# Debye temperature across crystals that contain chromium: a screening study

Among 15 crystals that contain chromium, the search is for one with a Debye temperature of 343 K within 20 K, using PET-OMAD-S calculations in UPET, one candidate at a time.

Already known for all candidates, the mean atomic mass is listed below.

| candidate | structure | mean atomic mass (u) |
|---|---|---|
| Cr3Mo | Fm-3m | 63.0 |
| CaCrO4 | I4_1/amd | 26.0 |
| Cr2B | I4/mcm | 38.3 |
| CrWO6 | P4/nmm | 41.5 |
| CrW2O9 | Cmmm | 47.0 |
| CrSi2 | P6_222 | 36.1 |
| Li6CrSiO8 | Pm | 15.6 |
| Cr3W | Fm-3m | 85.0 |
| CrMo3 | Fm-3m | 85.0 |
| VCr3 | Fm-3m | 51.7 |
| CrW2O9 | P-3m1 | 47.0 |
| Li2CrO4 | Cmcm | 18.6 |
| CrB | I4_1/amd | 31.4 |
| VCr | CsCl type | 51.5 |
| CrW3 | Fm-3m | 150.9 |

Among crystals that contain chromium, a higher mean atomic mass has mostly gone with a lower Debye temperature in earlier results. The choice of candidates follows this trend.

For Cr2B, the first candidate, the Debye temperature comes out as 783 K. With the result too high, CrW3 is chosen for its higher mean atomic mass of 150.9 u. It yields 340 K. Its value matches the target of 343 K within the tolerance, so the search ends here.